We ask at which biaxial strain in the (11-20) plane the minimum direct gap of SiC (P6_3mc) reaches 3.51 eV, within 0.01 eV, and answer with r2SCAN+D4 calculations in VASP. The structures come from an earlier relaxation with PBEsol. We treat the settings as a discrete list: 0, +0.8, +1.6 and +2.4 %. A run at any value outside this list is not possible.

Our first setting is 0 %. It gives 3.56 eV. Our first choice is the setting at one end of the range, and the result is too high. Only one side is left to search. We continue with +0.8 %, which gives 3.51 eV. We are now within the tolerance, so no further run is needed. The search takes two runs in total.